The question here is at which biaxial strain in the (0001) plane the band gap of K3Li3AsP (R3m) comes to 1.102 eV, to within 0.006 eV. Calculations with PBEsol in VASP are used to find it. Keep in mind that runs are possible at -0.8, 0, +0.8 and +1.6 % and at no other settings.

The first run, at 0 %, gives 1.061 eV. We are too low so far, but one point alone does not show the direction. A run at -0.8 % gives 1.099 eV. That lies close enough to the target of 1.102 eV, and the search is complete after two runs.